### Finding the biaxial strain in the (001) plane that gives Sr2TiNbO6 (P4/mmm) a chosen density

Here the task is to find the biaxial strain in the (001) plane that brings the density of Sr2TiNbO6 (P4/mmm) to 5.765 g/cm³, with a tolerance of 0.020 g/cm³. The runs are done with PBEsol in the unnamed code. Runs are possible at -3, -1.5, 0, +1.5 and +3 %, and at no other settings.

The first run, at -1.5 %, gives 5.643 g/cm³.

So far the result is too low, and I know that stretching a crystal usually lowers its density. That points me to -3 %. It gives 5.769 g/cm³.

This is close enough to the target of 5.765 g/cm³, and the search ends after two runs.